### Searching crystals of two elements for a target longitudinal speed of sound

Among 10 crystals of two elements, we seek one whose longitudinal speed of sound is 8.426 km/s within 0.200 km/s, calculating candidates one by one with PET-OMat-S+D3(BJ) in UPET 0.3.1.

Values of the mean nearest-neighbour distance, known from earlier calculations, are given for each candidate in the table below.

| candidate | structure | mean nearest-neighbour distance (Å) |
|---|---|---|
| InP | R-3m | 2.386 |
| ZnSe | zinc blende | 2.451 |
| InAs | zinc blende | 2.649 |
| AlN | NiAs type | 2.033 |
| BaCl2 | P-62m | 3.151 |
| ScN | P6_3/mmc | 2.137 |
| Li2S | antifluorite | 2.407 |
| Na2S | antifluorite | 2.789 |
| Ga2Te5 | I4/m | 2.716 |
| Sc4C3 | R-3m | 2.177 |

For crystals of two elements, earlier results link a larger mean nearest-neighbour distance with a lower longitudinal speed of sound in most cases, which indicates where to look next.

For AlN, the first candidate, the result is 11.155 km/s. Since the result exceeds the target, the next choice is InP, whose mean nearest-neighbour distance of 2.386 Å is larger. It yields 4.559 km/s. The last two results, taken along a straight line, suggest a mean nearest-neighbour distance of roughly 2.179 Å. Among the candidates left, Sc4C3 with 2.177 Å is the closest match and gives 7.283 km/s. A straight line through the last two results puts the target at a mean nearest-neighbour distance of about 2.089 Å. Of the remaining candidates, ScN comes nearest with 2.137 Å and gives 8.472 km/s. This is the crystal sought, and the search ends.